Search over pressure for Mo2PS2 (R-3m). Target change in volume per atom: -6.1 % within 0.2 %. Each run is a PBE+D3(BJ) calculation in VASP 6.6.1. The choice is limited to 1.5, 3, 4.5 and 6 GPa. Runs at other settings are not possible.

First setting 4.5 GPa. The value comes out as -4.8 %. This is too high. One run does not show which way to go, so a second run is made at 1.5 GPa. It gives -1.9 %.

By a straight line through the last two results, the target lies near 5.8 GPa. 6 GPa is the closest setting available. It yields -6.0 %. Done. 6 GPa, with -6.0 %. Total: three runs.